# Finding the strain along [010] under uniaxial stress that gives La2Al6AgAu (P4mm) the transverse strain we want

Suppose we want the transverse strain of La2Al6AgAu (P4mm) to be -0.240 %, give or take 0.050 %. What strain along [010] under uniaxial stress is needed? Calculations with PBEsol, using VASP 6.6.1, will tell us. Runs are possible at -2, -1, +1 and +2 %, and at no other settings in between or beyond these.

The first run, at +2 %, gives -0.503 %.

So far the value is too low. Since a crystal that is stretched in one direction usually shrinks across it, the next setting to try is +1 %, which gives -0.254 %.

This is within the tolerance, so the search ends here.